Adjustment of share of Se replaced by S to a target lattice parameter c in Ge3SnSe4 (Pm)

The target is a lattice parameter c of 11.1304 Å for Ge3SnSe4 (Pm), with a tolerance of 0.0100 Å. The share of Se replaced by S is varied between runs, each calculated with rev-vdW-DF2 in VASP. At settings other than 0, 12.5, 50, 87.5 and 100 %, no runs could be done.

The first run, at 100 %, gives 10.7574 Å. The first run was made at one end of the available range of settings, and its value was too low. Only settings on one side therefore remain, and the next run, at 50 %, gives 10.9933 Å.

A straight line through the last two runs reaches the target at about 21 %. The nearest available setting is 12.5 %, which gives 11.0948 Å. Since the result moved toward the target without reaching it, the next run is made further on, at 0 %. It yields 11.1598 Å. The search ends without a setting that satisfies the tolerance. The results for 0 % and 12.5 %, which are neighbours in the available range, enclose the target of 11.1304 Å. The closer one belongs to 0 % and equals 11.1598 Å. The linear estimate for the target is 6 %.